### Tuning the Debye temperature of YB2 (P6/mmm) by share of Y replaced by Zr

Sought: the share of Y replaced by Zr at which YB2 (P6/mmm) has a Debye temperature of 794.1 K, within 7.0 K. Calculated with PBEsol in VASP. The settings open to calculation are 0, 25, 50, 75 and 100 %, and no others.

First run at 100 %: 944.9 K. Run one, at the limit of the range, gave too high a value, which leaves the settings on one side. Of these, 75 % is next and yields 918.3 K.

The step moved toward the target but fell short. At 25 % the result is 829.3 K. Taking the last two runs as a straight line, the target falls at about 5 %. The closest setting available, 0 %, yields 798.5 K. That is close enough to the target, so the search stops here.

The runs, in the order in which they were carried out, are as follows.

| share replaced (%) | elastic Debye temperature (K) |
|---|---|
| 100 | 944.9 |
| 75 | 918.3 |
| 25 | 829.3 |
| 0 | 798.5 |